## Locating a crystal with a given substitution energy among phosphorus-doped crystals that contain antimony

The task is to find, among 13 phosphorus-doped crystals that contain antimony, a crystal whose substitution energy is -0.832 eV to within 0.070 eV. Candidates are computed one by one with PET-OMAD-S in UPET.

From earlier calculations, the candidates have these values of distance to the site's neighbours:

| candidate | crystal structure | defect | mean distance to neighbours (Å) |
|---|---|---|---|
| Al2SbAs | R3m | P-doped, cell of 28 atoms | 2.3881 |
| AlSb | zinc blende | P-doped, cell of 32 atoms | 2.4274 |
| Au5Sb | R32 | P-doped, cell of 24 atoms | 2.9238 |
| AlB4Sb5 | R3m | P-doped, cell of 30 atoms | 2.0213 |
| AlGa2SbAs2 | Pmn2_1 | P-doped, cell of 24 atoms | 2.4044 |
| In3Sb2As | P-3m1 | P-doped, cell of 24 atoms | 2.7583 |
| SbAsTe2S | R3m | P-doped, cell of 35 atoms | 2.8007 |
| Bi2Sb2Te3Se3 | C2/m | P-doped, cell of 30 atoms | 2.6907 |
| Cu3SbSe4 | Pmn2_1 | P-doped, cell of 32 atoms | 2.2854 |
| GaInSbAs | P3m1 | P-doped, cell of 36 atoms | 2.5058 |
| Bi2Sb4Te3Se6 | – | P-doped, sheet, cell of 30 atoms | 2.6269 |
| CdSnSb2 | R3m | P-doped, cell of 28 atoms | 2.6377 |
| Cu4SbAs | P4mm | P-doped, cell of 24 atoms | 2.5551 |

The choice is guided by what earlier results show for phosphorus-doped crystals that contain antimony, namely that a larger distance to the site's neighbours mostly comes with a higher substitution energy.

Our first choice is P-doped In3Sb2As. Its substitution energy is 0.111 eV. To bring the value down, we pick P-doped AlSb, whose distance to the site's neighbours of 2.4274 Å is smaller. This yields -0.606 eV. Fitting a straight line to the last two results gives a distance to the site's neighbours of about 2.3231 Å for the target. The best match left is P-doped Cu3SbSe4, with 2.2854 Å, and it gives 0.525 eV. Here the rule of thumb fails, since P-doped Cu3SbSe4 moves the result away from the target. We bear in mind that the distance to the site's neighbours is not all that counts and continue. To bring the value down, we pick P-doped AlB4Sb5, whose distance to the site's neighbours of 2.0213 Å is smaller. This yields -0.808 eV. Since the result lies within the tolerance, this is the crystal sought and no further candidates need checking.